I searched 16 crystals that contain copper for one with a volume per atom of 15.07 Å³, allowing 0.40 Å³ either way. The volume per atom of each candidate came from a separate r2SCAN calculation in VASP.

The table below gives the mean atomic mass of each candidate, which was known in advance.

```
candidate            mean atomic mass (u)
ZrNiCu (P-62m)                       71.2
Ti3Cu2P6TeO24 (R3)                   26.9
Cu2Pt2Te3S (I4/mmm)                 116.5
CaCuBi (P6_3/mmc)                   104.2
ZnCu2SiS4 (I-4)                      43.6
In3Cu4Sn (Pmm2)                      89.7
Ni2CuSn (F-43m)                      74.9
In5CuAgSn (P4mm)                    108.0
TiTaCuRu (F-43m)                     98.4
MgCu2 (I4/mmm)                       50.5
Tl3Cu5O4 (C2)                        82.9
Al7CuRu8 (I4/mmm)                    66.3
CuAgSn2 (P3m1)                      102.2
Ga2CuAgSe4 (Aem2)                    78.3
Cu3Te2 (P4mm)                        89.2
VCu3S4 (P-43m)                       46.2
```

For crystals that contain copper, earlier results suggest a trend: the mean atomic mass and the volume per atom tend to rise together, so those with a higher mean atomic mass mostly have a larger volume per atom. This guides which one to pick. The first candidate is Cu3Te2, and its volume per atom comes out at 19.60 Å³. Too high, so the next choice is a crystal whose mean atomic mass is lower. That is Al7CuRu8, at 66.3 u, and it comes out at 13.19 Å³. The last two results, joined by a straight line, reach the target at a mean atomic mass near 73.0 u. ZrNiCu is the nearest remaining candidate, at 71.2 u, and comes out at 14.78 Å³. This crystal is the answer, since its result is within the tolerance of the target.